Search for a target effective hole mass among crystals that contain scandium

For 8 crystals that contain scandium, the question is which one reaches an effective hole mass of 2.25 mₑ within 0.06 mₑ. One candidate after another is calculated with PBE, using CP2K 2026.2. Before these calculations, all structures had been relaxed using r2SCAN.

Known from earlier calculations, the minimum direct gap of the candidates is as follows.

| candidate | structure | minimum direct gap (eV) |
|---|---|---|
| LaMgScO4 | I4mm | 2.89 |
| Sc2InBN4 | P3m1 | 1.06 |
| LuScAl2O6 | I-42m | 3.01 |
| KScZr2O6 | Pmm2 | 3.47 |
| La2ScTaO7 | Cmmm | 2.78 |
| ScTaPb2O6 | C2/m | 2.37 |
| LaSc5Al2O12 | Cm | 3.97 |
| YScBN3 | Pm | 1.01 |

Previous results show a trend within crystals that contain scandium: a larger minimum direct gap mostly goes with a larger effective hole mass. The search uses this to choose.

Calculation begins with La2ScTaO7, which gives 1.27 mₑ. This is too low, so a crystal with a larger minimum direct gap comes next: LaSc5Al2O12, whose minimum direct gap is 3.97 eV. It gives 2.21 mₑ. This crystal is therefore the one sought, and the search ends.